This search sought the strain along [100] under uniaxial stress giving B3PN2 (I-4m2) a volume per atom of 7.687 Å³, within 0.010 Å³. All runs used PBEsol with VASP. Runs were possible only at 0, +1.5, +3 and +4.5 %.

Run 1 was made at +3 % and gave 7.763 Å³. The value so far was too high. Since stretching a crystal usually gives it more volume, the next run used +1.5 %, which gave 7.681 Å³.

As this lay within the tolerance, the search stopped here, having used two runs. Interpolating between runs, exactly 7.687 Å³ would have been reached at about +1.61 %.